### Finding a wanted formation energy among crystals that contain boron

Which of 14 crystals that contain boron has a formation energy of -0.32 eV/atom, to within 0.06 eV/atom? We calculate the formation energy one candidate at a time with PBE+D3(BJ) in VASP.

Here are the volumes per atom of the candidates, from calculations done before.

```
candidate	structure	volume per atom (Å³)
Al2B4AsN5	P-3m1	11.52
AlB3P2N2	P2_1/m	12.83
AlB2As3	P-6m2	17.58
InB6As7	Fmm2	18.98
AlB3Sb2P2	Pmm2	19.31
AlGa2B3P6	P3m1	16.21
Al2B4SbN5	P-3m1	12.23
AlB7P2N6	Cm	10.83
AlGaBN3	P6_3mc	13.38
Sc3Al2B3N8	Pmm2	12.10
AlB2N3	Cm	9.30
InBSbN	P-6m2	19.17
AlB7N8	Cmm2	9.25
YAl3B4N8	Pmm2	10.55
```

The choice is guided by a trend seen in earlier results for crystals that contain boron: a larger volume per atom mostly means a higher formation energy.

Our first choice is AlB2As3, with a result of 0.29 eV/atom. This is too high, so we go to a crystal with a smaller volume per atom: AlGaBN3, whose volume per atom is 13.38 Å³. It gives -0.18 eV/atom. Linear estimation from the last two results points to a volume per atom of about 12.13 Å³. Next is Sc3Al2B3N8, closest at 12.10 Å³, giving -0.74 eV/atom. From the last two results, a linear estimate suggests a volume per atom of about 13.06 Å³. We take AlB3P2N2, the nearest remaining crystal at 12.83 Å³, and get -0.29 eV/atom. With -0.29 eV/atom, AlB3P2N2 meets the target of -0.32 eV/atom, after four runs.